This section looks for the share of Ba replaced by Sr at which the lattice parameter a of BaO (NiAs type) comes to 3.66 Å (to within 0.02 Å). The calculations use PBEsol in the unnamed plane-wave code. Runs are possible at 0, 33.3, 66.7, 83.3 and 100 % and at no other settings.

The first run, at 100 %, gives 3.52 Å. With the first run already at an end of the range and its value too low, there was just one direction left to go. Moving that way to 66.7 % gave 3.61 Å. Drawing a straight line through the last two results, we expect the target at about 48 %. The nearest setting we can use is 33.3 %. It gives 3.69 Å. Since 33.3 % and 66.7 % are adjacent settings whose results lie on opposite sides of 3.66 Å, and neither is close enough, no setting satisfies the tolerance. The best available is 33.3 %, which gives 3.69 Å. Linear interpolation suggests the target would lie at about 46 %.